Tuning the lattice parameter c of Zr2CN (C2/m) by share of Zr replaced by Hf

The question here is which share of Zr replaced by Hf gives Zr2CN (C2/m) a lattice parameter c of 7.7692 Å, within 0.0050 Å, and we settled it with LDA calculations in VASP 6.6.1. Calculations are available only at 0, 33.3, 66.7, 83.3 and 100 %, so the answer is limited to these settings.

The search began at 100 %, where the value is 7.6613 Å.

With the first run at an extreme setting giving too low a value, there was only one way to go, and 66.7 % was run next, giving 7.6942 Å.

The last step helped but did not go far enough, so 33.3 %, further along, came next and gave 7.7369 Å.

From a straight line through the two latest points, the target should lie at about 8 %. The closest setting, 0 %, gives 7.7671 Å.

This is within the tolerance, which ends the search after four runs.

All of these runs are collected in the following table in the order in which they were carried out.

| share replaced (%) | c (Å) |
|---|---|
| 100 | 7.6613 |
| 66.7 | 7.6942 |
| 33.3 | 7.7369 |
| 0 | 7.7671 |